Calculations with PBE in GPAW 26.7.0 are performed on one candidate at a time to find which of 14 crystals that contain lithium has a minimum direct gap of 3.842 eV, within 0.100 eV. Prior to these calculations, the structures were relaxed with r2SCAN. The mean atomic mass is already known for each candidate and is listed in the following table.

```json
[
  {"candidate": "Li2HgSiTe4", "structure": "I-42m", "mean atomic mass (u)": 94},
  {"candidate": "CsLiAu2Cl6", "structure": "I-4m2", "mean atomic mass (u)": 75},
  {"candidate": "Rb2LiVS4", "structure": "Fddd", "mean atomic mass (u)": 45},
  {"candidate": "LiAsSe2", "structure": "C2/m", "mean atomic mass (u)": 60},
  {"candidate": "LiAsSe2", "structure": "Cc", "mean atomic mass (u)": 60},
  {"candidate": "Na3LiZn2S4", "structure": "Imm2", "mean atomic mass (u)": 33},
  {"candidate": "Cs2LiVS4", "structure": "Fddd", "mean atomic mass (u)": 56},
  {"candidate": "Li2AsPS6", "structure": "Cm", "mean atomic mass (u)": 31},
  {"candidate": "LiI", "structure": "Cmcm", "mean atomic mass (u)": 67},
  {"candidate": "LiTlCl3", "structure": "Fm-3m", "mean atomic mass (u)": 64},
  {"candidate": "LiBrO3", "structure": "R3m", "mean atomic mass (u)": 27},
  {"candidate": "K2LiVS4", "structure": "Fddd", "mean atomic mass (u)": 33},
  {"candidate": "LiNO3", "structure": "R-3c", "mean atomic mass (u)": 14},
  {"candidate": "CsLiNb2O6", "structure": "P4/mmm", "mean atomic mass (u)": 42}
]
```

Among crystals that contain lithium, a higher mean atomic mass has been found in earlier results to go mostly with a smaller minimum direct gap, and the selection was guided accordingly. The first candidate is CsLiNb2O6, for which a minimum direct gap of 1.524 eV is obtained. The value is too low, and LiBrO3, having a lower mean atomic mass of 27 u, is therefore examined. It gives 3.821 eV. This crystal meets the target within the tolerance and is thus the one being looked for.